**Which of the crystals that contain vanadium has the wanted mean nearest-neighbour distance**

The target was a mean nearest-neighbour distance of 2.1691 Å, within 0.0200 Å. The candidates were 11 crystals that contain vanadium. I calculated one at a time, with RPBE in SIESTA 5.4.2.

The table lists the mean atomic mass of each candidate. These values were known beforehand.

| candidate | structure | mean atomic mass (u) |
|---|---|---|
| HfTiV2O8 | P2 | 38.0 |
| Ti2VW2N5 | I4mm | 58.4 |
| VAlCd4O8 | P2/m | 46.8 |
| TiVCu2 | Pmm2 | 56.5 |
| VWN2 | Imm2 | 65.7 |
| Nb2VN3 | P-6m2 | 46.5 |
| VN | NiAs type | 32.5 |
| NbVMo | I4mm | 79.9 |
| TaVO4 | P2_1/c | 49.3 |
| HfTiVN3 | P3m1 | 53.2 |
| Ti2Ta2VN5 | I4mm | 57.9 |

Earlier results help here. For crystals that contain vanadium, those with a higher mean atomic mass mostly show a larger mean nearest-neighbour distance. So the mean atomic mass guides the search.

1. NbVMo came first, with a result of 2.7156 Å.
2. That is too high, so I picked a crystal with a lower mean atomic mass: HfTiVN3, at 53.2 u. It gave 2.1558 Å.

That matches 2.1691 Å within the tolerance. This is the one. It took two runs.